The aim was to find the pressure at which the density of Sr2Cl2O (Cmmm) reached 3.884 g/cm³, within 0.020 g/cm³. Calculations with PET-OMAD-S in UPET 0.3.1 were used to answer this. The set of settings at which runs could be made was restricted to 0, 1.5, 3 and 6 GPa.

At 0 GPa, the first run gave 3.752 g/cm³. The current value was too low, and pressure raises the density. Accordingly, 3 GPa was chosen as the next setting. Its run gave 3.997 g/cm³. A linear estimate from the last two runs put the target at about 1.6 GPa, so the next run was made at the nearest available setting, 1.5 GPa. It gave 3.880 g/cm³. This was within the tolerance of the target, and the search ended after three runs.